At which biaxial strain in the (100) plane does the volume per atom of Sc3In2N5 (Immm) reach 12.39 Å³, within 0.04 Å³? Calculations with PET-MAD-S 1.6 in UPET 0.3.1 answer this. The available settings are -1.5, 0, +1.5 and +3 %. No others can be used.

First, a run at 0 %. It gives 11.85 Å³.
The value so far is too low. It is known that stretching a crystal usually gives it more volume. The next run therefore used +1.5 % and gave 12.12 Å³.
Drawing a straight line through the last two results gives about +3.0 %. The run at +3 %, the nearest setting, yields 12.40 Å³.
This is close enough to the target of 12.39 Å³. The search stops here.